# Finding the biaxial strain in the (0001) plane that gives ZrNbN2 (P-6m2) the wanted volume per atom

The volume per atom of ZrNbN2 (P-6m2) depends on the biaxial strain in the (0001) plane. Target: 11.39 Å³, tolerance 0.02 Å³. Each run is an optB88-vdW calculation in SIESTA 5.4.2. The calculations cover -1, -0.5, 0, +0.5 and +1 %. No other settings are available.

First run, at 0 %: 11.48 Å³.

Current result: too high. From physics, stretching a crystal usually gives it more volume. So the search moves to -0.5 %. Result: 11.39 Å³.

This is within the tolerance. The search ends after two runs.